The task is to find, among 15 crystals that contain lanthanum, a crystal with a formation energy of −2.814 eV/atom, within 0.100 eV/atom. We calculate the formation energy for one candidate after another, with PBE in Quantum ESPRESSO 7.5. For every candidate the mean atomic mass is known in advance, as listed below.

| candidate | mean atomic mass (u) |
|---|---|
| LaLu2YO6 (P4/mmm) | 67 |
| LiLaO2 (P3m1) | 44 |
| LaAlO3 (Cm) | 43 |
| LaMgGa (P-62m) | 78 |
| LaLuAl2O6 (I-42m) | 46 |
| La5YO9 (P3m1) | 62 |
| LaN (rock salt) | 76 |
| La2AlBiO6 (R-3) | 61 |
| La3FeO6 (P3m1) | 57 |
| Ba2La2CuO6 (I4/mmm) | 65 |
| LaTaO4 (I-4m2) | 64 |
| NaLaGa8 (C2/m) | 72 |
| KLaRu2Se6 (P4/mmm) | 85 |
| Ba2LaNbO6 (P4/mmm) | 60 |
| LaPt2SiGe (P4/nmm) | 126 |

In earlier results for crystals that contain lanthanum, crystals whose mean atomic mass is higher mostly have a formation energy that is higher. This gives us a reasonable order in which to try the candidates.

The first candidate is Ba2La2CuO6, and its formation energy comes out as −2.480 eV/atom. We are above the target, and a crystal with a lower mean atomic mass comes next: Ba2LaNbO6, at 60 u. Its result is −2.786 eV/atom. With this, the target of −2.814 eV/atom is met, and the search among the crystals ends.